We want to know the biaxial strain in the (100) plane for which the strain normal to the plane of AlCuTe2 (I-42d) comes to -2.803 % within 0.400 %. Calculations with PBEsol, carried out in the unnamed code, will tell us. The calculations in this exercise can only be run at the following settings: -3, -1.5, +1.5 and +3 %.

We begin with a run at +3 %, which gives -3.560 %.
Since the value is too low and a crystal that is stretched in a plane usually gets thinner across it, there is no need to test settings on the other side. The next run, at +1.5 %, produces -1.760 %.
Since +1.5 % and +3 % are neighbouring settings and neither of their results comes within the tolerance of the target, there is nothing left to try, even though the target of -2.803 % lies between them. We therefore record +3 %, with -3.560 %, as the closest setting, and note that linear interpolation puts the target at about +2.4 %.